Our goal: tune the pressure until the mean nearest-neighbour distance of LiI (rock salt) comes to 2.96 Å, to within 0.01 Å. Each run is a PBE calculation done in Quantum ESPRESSO. The list of possible settings is short: 0, 1, 2 and 3 GPa. Nothing outside that list can be run.

We begin at 0 GPa, which gives 3.01 Å. The value so far is too high. We know that pressure usually brings the atoms closer together, so the next setting should be on the side this points to. That is 1 GPa, and it gives 2.96 Å. That falls within the tolerance, so we are done.